The search covers 11 crystals that contain germanium and seeks a band gap of 0.591 eV, within 0.050 eV, using PBE+rVV10L in VASP for one candidate after another. A separate method, rVV10, supplies the relaxed crystal structures used here. The table below gives the known mean atomic mass for all candidates.

| candidate | structure | mean atomic mass (u) |
|---|---|---|
| GeSnO2 | P4mm | 55.8 |
| Ge2BiSbTe5 | P3m1 | 123.8 |
| GeSnTe2 | Pmc2_1 | 111.6 |
| Ge3SnTeSe3 | Pm | 87.6 |
| ScGe2SbTe5 | P3m1 | 105.6 |
| GeSnSe2 | Pmc2_1 | 87.3 |
| Ge6Sn2TeSe6S | Cm | 81.7 |
| GaGe2SbTe5 | P3m1 | 108.3 |
| GeO | Cmce | 44.3 |
| Ge3Sn5O8 | Cm | 58.7 |
| GeSnS2 | Pmc2_1 | 63.9 |

Earlier results for crystals that contain germanium show that those with a higher mean atomic mass mostly have a smaller band gap. This guides the choice of candidates.

The first candidate is Ge3Sn5O8. Its band gap is 1.581 eV. That is too high, so the next candidate has a higher mean atomic mass: GaGe2SbTe5, with a mean atomic mass of 108.3 u. It gives 0.000 eV. The last two results, joined by a straight line, point to a mean atomic mass of about 89.8 u. Ge3SnTeSe3 (87.6 u) lies nearest and gives 0.577 eV. The crystal therefore fits the target, which ends the search.